Maximum atomic spin moment across films with (110) faces that contain silicon: looking for a match to the target

Using PBE in VASP, the maximum atomic spin moment was calculated for one candidate at a time, to find which of 9 films with (110) faces that contain silicon reaches 3.8 μB, within 0.1 μB. Below, each candidate is listed with its mean nearest-neighbour distance as found in earlier calculations.

```
candidate        crystal structure                    film  mean nearest-neighbour distance (Å)
Hf2CoNiSi2(110)                  –  8 Å, Ni at the surface                               2.3938
NiMoSi(110)           half-Heusler                   9.9 Å                               2.3784
Mn3Si(110)                   Fm-3m                   6.0 Å                               2.4158
CoMoSi(110)           half-Heusler                   5.9 Å                               2.3279
VPtSi(110)            half-Heusler                   4.1 Å                               2.4137
CoNiSi(110)           half-Heusler                   5.7 Å                               2.2883
HfCoSi(110)                      –  8 Å, Co at the surface                               2.3757
VMnNi4Si2(110)                   –   8 Å, V at the surface                               2.4245
Mn2RuSi(110)                 F-43m                   4.1 Å                               2.4938
```

Among films with (110) faces that contain silicon, a larger mean nearest-neighbour distance has mostly gone with a larger maximum atomic spin moment in earlier results, and the search uses this.

The first candidate is NiMoSi(110), whose maximum atomic spin moment comes out at 0.9 μB. Below the target, so the search turns to a larger mean nearest-neighbour distance. For Mn2RuSi(110), with a mean nearest-neighbour distance of 2.4938 Å, the result is 3.9 μB. So this is the crystal we were after, and no further candidates need checking.